# Searching crystals that contain titanium for a target Young's modulus

Search over 13 crystals that contain titanium for a Young's modulus of 203.80 GPa, within 9.00 GPa. One PBEsol calculation per candidate, run in the unnamed plane-wave code. The table lists the volume per atom of each candidate, taken from earlier calculations.

| candidate | volume per atom (Å³) |
|---|---|
| HfTi3N2 (Amm2) | 12.80 |
| TiAl6W (P4/mmm) | 15.08 |
| ZrTiN2 (P4/mmm) | 10.69 |
| Ti2TaNbRu4 (P4/mmm) | 14.83 |
| Sr3ZrTiRuO9 (P3m1) | 12.52 |
| ZrTiGe (I4/mmm) | 17.81 |
| TiNbGe2 (Amm2) | 16.19 |
| TiAl5WMo (P4/mmm) | 15.23 |
| Ti2TaRu3 (P4/mmm) | 14.56 |
| TiTaCN (P-6m2) | 10.52 |
| SrTiO3 (cubic perovskite) | 11.78 |
| TiSiO4 (F-43m) | 20.54 |
| TiTaCN (Pmm2) | 10.54 |

Earlier results for crystals that contain titanium show that those with a larger volume per atom mostly have a lower Young's modulus. This guides the choice of the next candidate. The first candidate is SrTiO3. Its Young's modulus comes out as 291.94 GPa. To bring the value down, Ti2TaRu3 is chosen for its larger volume per atom (14.56 Å³). Result: 266.83 GPa. Above target. Next is TiNbGe2, with a larger volume per atom of 16.19 Å³: 119.70 GPa. Linear estimate: target near volume per atom 15.26 Å³. TiAl5WMo, at 15.23 Å³, is closest among those left and gives 151.82 GPa. Too low, so a crystal with a smaller volume per atom is next: Ti2TaNbRu4 (volume per atom 14.83 Å³). It gives 207.27 GPa. That is within the tolerance around the target of 203.80 GPa, so this crystal is the answer. The search took five runs.